A search over the strain along [0001] under uniaxial stress for a wanted band gap of Si5SnC6 (P3m1)

For Si5SnC6 (P3m1), the strain along [0001] under uniaxial stress is to be found at which the band gap comes to 1.90 eV ± 0.02 eV. Each setting is calculated with GFN1-xTB in tblite 0.8.0. We can perform runs at 0, +1.5, +3 and +4.5 %, but at no other settings.

Starting at +3 %, the result is 1.79 eV.

A second run at +1.5 % is needed, as the value is too low and one point alone cannot show which way to go. It yields 1.89 eV. The result lies close enough to the target of 1.90 eV, and the search stops after two runs.